For ZnSnSb2 (I-42d), the aim is to locate the share of Sb replaced by P at which the volume per atom equals 23.14 Å³ within 0.40 Å³. The runs below were done with PBEsol in VASP. Calculations for this entry are available only at 0, 25, 50, 87.5 and 100 %.

The opening run is made at 0 % and comes out at 31.09 Å³. Too high at the extreme setting, so the next run moves inward. At 25 % the result is 28.62 Å³. A linear estimate from the last two results puts the target near 80 %, so the next run is at 87.5 %, the closest setting available, and gives 23.27 Å³. The result lies within the allowed deviation from the target, so the search ends after three runs.